For Li2NbAgO4 (P-6m2), the question is which pressure brings the lattice parameter c to 8.861 Å, within 0.040 Å. Runs with PBE in SIESTA settle it. Calculations are available only at the following settings: 0, 4, 8 and 12 GPa.

The first run, at 0 GPa, gives 9.708 Å. It helps here to recall that pressure usually shortens the lattice parameters. The value obtained so far is too high, so the next run uses 8 GPa, on the side this indicates, and yields 9.011 Å. Continuing in the same direction to 12 GPa, since the last step fell short, we find 8.842 Å. This is close enough to the target, and no further run is needed.